# Finding the strain along [001] under uniaxial stress at which Ba3SnO (Pm-3m) reaches a target transverse strain

At which strain along [001] under uniaxial stress does the transverse strain of Ba3SnO (Pm-3m) reach 0.375 %, within 0.070 %? We answer this with PBEsol calculations in VASP 6.6.1. The settings you can choose from are -3, -1.5, +1.5 and +3 %, and nothing in between can be run.

We start at +1.5 % and get -0.337 %.

The current value is too low. We know that a crystal that is stretched in one direction usually shrinks across it. That points to -3 % as the next setting, and it gives 0.753 %.

A linear estimate based on the last two runs points to about -1.4 %. We take the nearest available setting, -1.5 %, which gives 0.368 %.

We are within the tolerance now, so the search stops here after three runs.